**Biaxial strain in the (001) plane as a route to a target minimum optical phonon frequency in LuScBr2O2 (P4mm)**

Calculations with SevenNet-l3i5+D3(BJ) in SevenNet 0.13.0 serve to find the biaxial strain in the (001) plane that brings the minimum optical phonon frequency of LuScBr2O2 (P4mm) to 51.8 cm⁻¹, to within 0.9 cm⁻¹. Calculations are available only at -3.6, -2.4, -1.2 and 0 %, so the answer must be chosen from these settings.

Starting at 0 % gives 44.2 cm⁻¹. A value below the target at the extreme first setting leaves only the settings on one side. Of these, -2.4 % comes next and yields 57.0 cm⁻¹. The last two points, joined by a straight line, meet the target at roughly -1.4 %. The closest available setting is -1.2 %, with a result of 51.5 cm⁻¹. The result is within the tolerance, which ends the search after three runs.